We look for the strain along [001] under uniaxial stress that brings the density of Sn (Ia-3) to 6.252 g/cm³, within 0.005 g/cm³, calculating each setting with PBEsol in VASP 6.6.1. We can only run the calculations at -2, -1, 0, +1 and +2 %.

First setting: 0 %. Result: 6.278 g/cm³.

The value so far is too high. Since stretching a crystal usually lowers its density, we move to +2 %, which gives 6.231 g/cm³.

A linear estimate based on the last two runs gives +1.1 %. Next is +1 %, the closest available setting, with a result of 6.255 g/cm³.

The result matches the target within the tolerance, so we stop here.